The mean nearest-neighbour distance of Mg2ZnCdO4 (P4/mmm) should come to 2.2053 Å, within 0.0020 Å. Calculations in Quantum ESPRESSO with PBE show at which biaxial strain in the (100) plane this happens. Runs are possible only at -1.5, -1, -0.5 and 0 %.

At -1.5 %, the first result is 2.1939 Å. With the value too low, the search turns to -0.5 %, because stretching a crystal usually moves its atoms apart. The run gives 2.2162 Å.

A linear estimate places the target at about -0.99 %. Since -1 % is the nearest available setting, the next run uses it and gives 2.2050 Å. With this result inside the tolerance, the search ends. It takes three runs in all.